## Tuning the volume per atom of ThRu2Ge2 (I4/mmm) by strain along [110] under uniaxial stress

The target is a volume per atom of 18.56 Å³ for ThRu2Ge2 (I4/mmm), with a tolerance of 0.01 Å³. We vary the strain along [110] under uniaxial stress and compute each setting with PET-OMat-S in UPET. Runs are possible only at -0.8, 0, +0.8 and +1.6 %, and the search therefore stays within this set.

We start at 0 % and obtain 18.50 Å³. The current value is too low. Since stretching a crystal usually gives it more volume, the search moves to +1.6 %, which gives 18.63 Å³. A linear estimate from the last two runs places the target near +0.74 %. We run at +0.8 %, the closest setting available, and obtain 18.56 Å³. With this result inside the tolerance around the target of 18.56 Å³, the search concludes after three runs.